The search covers 9 crystals of three elements and looks for a mean nearest-neighbour distance of 3.360 Å, allowing 0.030 Å. Candidates are calculated singly with WC, using SIESTA.

The table below gives the mean atomic mass of each candidate, which is available before the search begins.

\begin{tabular}{lrr}
\hline
candidate & structure & mean atomic mass (u) \\
\hline
CsSnI3 & cubic perovskite & 126 \\
NbV3O10 & Amm2 & 29 \\
Hf2TiC3 & I4/mmm & 73 \\
SnPF & P-6m2 & 56 \\
CdSnSb2 & I-42d & 119 \\
Mg3CdS4 & Cm & 39 \\
CuInS2 & P-4m2 & 61 \\
Cd4Se3S & P-43m & 90 \\
TiMoN & Imma & 53 \\
\hline
\end{tabular}

In earlier results for crystals of three elements, crystals whose mean atomic mass is higher mostly have a mean nearest-neighbour distance that is larger, which serves as a guide for the selection.

Beginning with Mg3CdS4, the workflow obtains a mean nearest-neighbour distance of 2.476 Å. This is too low, so the next candidate should have a higher mean atomic mass. The choice is Cd4Se3S, whose mean atomic mass is 90 u, and it gives 2.562 Å. The result falls short of the target, so the search moves to CsSnI3, whose mean atomic mass of 126 u is higher. It gives 3.355 Å. Since the result lies within the tolerance around the target of 3.360 Å, this crystal is the one sought, and the search is complete.